### Strain along [1-100] under uniaxial stress needed for Zn3CdSe3S (R3m) to reach a target volume per atom

Calculations with LDA in CP2K 2026.2 were run to find the strain along [1-100] under uniaxial stress that brought the volume per atom of Zn3CdSe3S (R3m) to 22.271 Å³ within 0.020 Å³. Runs were possible only at -2, -1, 0, +1 and +2 %.

The starting point was 0 %. The result was 22.345 Å³. Because stretching a crystal usually gives it more volume, and because the value so far was too high, the search continued with −1 %. This run gave 22.264 Å³. This was within the tolerance, and the search ended after two runs.